For AlGa3O6 (R3), we vary the biaxial strain in the (0001) plane and calculate the strain normal to the plane with PBE in VASP 6.6.1 until it meets -0.86 %, within 0.20 %. Only the settings -3, -1.5, +1.5 and +3 % are available for runs.

At -1.5 %, the first calculation yields 0.99 %. The current result is too high, and a crystal that is stretched in a plane usually gets thinner across it. The next run therefore uses +1.5 % and yields -0.94 %.

That is within the tolerance, which ends the search after two runs. An interpolation between the runs places a value of exactly -0.86 % near +1.38 %.